Using UPET with PET-OMAD-S, we locate the biaxial strain in the (0001) plane at which Si13Ge (R3m) reaches a strain normal to the plane of -1.0 % to within 0.1 %. The available settings are limited to -2, -1, +1 and +2 %.

The first run, at -2 %, gives 1.1 %. The current value is too high. Since a crystal that is stretched in a plane usually gets thinner across it, the next run uses +1 % and gives -0.5 %. From a straight line through the two most recent runs, the target lies at roughly +1.9 %. At +2 %, the closest available setting, we find -1.0 %. The result meets the target of -1.0 % within the tolerance, so the search stops after three runs.